The question to be answered is at which biaxial strain in the (001) plane the density of NbCoRuMo (Pmmm) reaches 10.15 g/cm³, within 0.02 g/cm³. It is answered by calculations with MACE-MPA-0 in MACE. Only a limited set of settings is available for the calculations, namely -2.4, -1.2, 0, +1.2 and +2.4 %.

A first run is made at 0 %, and a value of 9.94 g/cm³ is obtained.

The next setting is fixed by the observation that stretching a crystal usually lowers its density. As the present value is too low, the run is made at -2.4 %. It gives 10.14 g/cm³. The required value, 10.15 g/cm³, is reproduced within the tolerance, and the search is concluded.